Biaxial strain in the (010) plane as a means of setting the strain normal to the plane of Pd3Pt2IrGe3 (Pm)

The aim is to find the biaxial strain in the (010) plane that brings the strain normal to the plane of Pd3Pt2IrGe3 (Pm) to 1.95 % with a tolerance of 0.50 %. Calculations are carried out at the PET-OMat-S level in UPET 0.3.1. Runs are available exclusively at -3, -1.5, +1.5 and +3 %, and no intermediate settings were examined.

The first calculation, at -3 %, gives 4.55 %. The present value is too high. Because a crystal that is stretched in a plane usually gets thinner across it, the appropriate next setting is -1.5 %, and this yields 2.26 %. As this matches 1.95 % within the tolerance, the procedure is complete after two runs.